The isotropic strain is sought at which TlBr (CsCl type) has a shortest interatomic distance of 3.444 Å (tolerance 0.007 Å). Runs are done with PBE in the unnamed plane-wave code. Calculations are restricted to the settings -3, -2.5, -2, -1.5, -1, -0.5, 0, +1, +1.5 and +3 %.

The first run, at 0 %, gives 3.510 Å. Status: the value is too high. It is known that stretching the lattice lengthens the bonds. Setting −1.5 % lies on the side this indicates, and its result is 3.458 Å. Fitting a straight line to the last two results puts the target near −1.90 %. A run at −2 %, the nearest available setting, yields 3.440 Å. The search ends here, since the result is close enough to the target. Total: three runs.

All runs from this section are given below in order of execution.

| strain (%) | shortest distance (Å) |
|---|---|
| 0 | 3.510 |
| −1.5 | 3.458 |
| −2 | 3.440 |